# HfTi2VO8 (P2): determination of the biaxial strain in the (010) plane that yields a target density

This section describes a search for the biaxial strain in the (010) plane that brings the density of HfTi2VO8 (P2) to 5.61 g/cm³, with a tolerance of 0.01 g/cm³. All runs use MACE-MPA-0 in MACE 0.3.16. Runs are possible at the following settings only: -0.8, 0, +0.8 and +1.6 %.

A first calculation at -0.8 % yields 5.75 g/cm³. Because stretching a crystal usually lowers its density and the current value is too high, +0.8 % is chosen for the next run. It yields 5.66 g/cm³. The last two runs are joined by a straight line, which meets the target at roughly +1.69 %. A run at +1.6 %, the nearest available setting, yields 5.61 g/cm³. Since 5.61 g/cm³, obtained at +1.6 %, is within the accepted tolerance, +1.6 % is taken as the result of the search.